In this part I wanted to find out at which biaxial strain in the (001) plane the in-plane stress of AlFe (CsCl type) reaches -1.287 GPa, within 0.300 GPa. To answer this I ran calculations with CHGNet 0.3.0 in the chgnet package. Runs were possible only at -2, -1, +1 and +2 %, so I had to choose from these values.

I began with a run at -2 %, which gave -2.879 GPa. Because more stretching needs more tensile stress, and my value was too low, I tried -1 % next and obtained -1.465 GPa. Since this lies within the tolerance, I took it as the final result and stopped.